**Selecting crystals that contain cadmium by longitudinal speed of sound**

The longitudinal speed of sound of 9 crystals that contain cadmium is calculated one by one with MACE-MPA-0 in MACE 0.3.16 until one comes to 7.65 km/s within 0.10 km/s. Known mean nearest-neighbour distance of the candidates, from earlier calculations:

| candidate | mean nearest-neighbour distance (Å) |
|---|---|
| MgZn3Cd2O6 (P3m1) | 2.026 |
| CaZn2CdO4 (P3m1) | 2.086 |
| ZnCdSi4O10 (Amm2) | 1.752 |
| Zn3Cd3SeS5 (P3m1) | 2.444 |
| MnCd2SiO6 (Fm-3m) | 1.972 |
| Cd2SnO4 (Pbam) | 2.162 |
| ZnGaIn3CdO8 (R3m) | 2.089 |
| Mg4CdO5 (R-3m) | 2.157 |
| HfCd4SiO8 (P2/m) | 2.057 |

Within crystals that contain cadmium, earlier data link a larger mean nearest-neighbour distance with a lower longitudinal speed of sound in most cases. This guides the choice, and the rule is not applied beyond crystals that contain cadmium.

The first candidate is Cd2SnO4, with a longitudinal speed of sound of 5.15 km/s. Below target, so a smaller mean nearest-neighbour distance is needed. ZnCdSi4O10, at 1.752 Å, gives 7.63 km/s. This crystal is the one sought, and the search ends after two runs.